Finding the strain along [111] under uniaxial stress at which LuGa3 (Cu3Au type) attains a chosen minimum optical phonon frequency

At what strain along [111] under uniaxial stress does LuGa3 (Cu3Au type) reach a minimum optical phonon frequency of 76 cm⁻¹, within 1 cm⁻¹? I addressed this with a series of PET-OMat-S calculations in UPET. Calculations can be carried out only at the following settings: 0, +1.5, +3 and +4.5 %.

I began at 0 % and obtained 84 cm⁻¹. Starting from an extreme setting gave a value that was too high. With every remaining setting on one side, +1.5 % was tried next, and the result was 81 cm⁻¹. A straight line through the last two runs reaches the target at about +4.0 %. The nearest available setting is +4.5 %, which gave 68 cm⁻¹. From a linear estimate through the last two points, the target should lie at roughly +2.7 %. I chose +3 % as the nearest available setting, which gave 76 cm⁻¹. The result agrees with the target within the tolerance, and the search was complete after four runs.